This section describes a search for the biaxial strain in the (0001) plane that brings the density of LuYAl2O6 (P-3m1) to 5.87 g/cm³, within 0.01 g/cm³. All runs use PBE in VASP 6.6.1. Runs can be carried out at -1.6, -0.8, 0, +0.8 and +1.6 % only.

Starting at -1.6 %, the value obtained is 5.97 g/cm³. The present value is too high. As stretching a crystal usually lowers its density, the appropriate next setting is -0.8 %. The calculation at this setting gives 5.92 g/cm³. On a linear estimate from the last two runs, the target lies near 0.00 %. The closest setting available is 0 %, and the result there is 5.87 g/cm³. This result is within the tolerance, and the search ends after three runs.